Finding the strain along [111] under uniaxial stress that sets the volume per atom of ZrCu (CsCl type)

We ask at which strain along [111] under uniaxial stress the volume per atom of ZrCu (CsCl type) reaches 17.707 Å³, within 0.020 Å³. MACE-MPA-0 calculations in MACE answer this. Calculations are available only at 0, +1.5, +3 and +4.5 %.

At +4.5 %, the result is 17.830 Å³. Because stretching a crystal usually gives it more volume, a result that is too high points to +1.5 %. That setting gives 17.610 Å³.

A straight line through the last two runs reaches the target at about +2.8 %. The nearest available setting is +3 %. It gives 17.718 Å³. The target is reached within the tolerance. In total, three runs were made.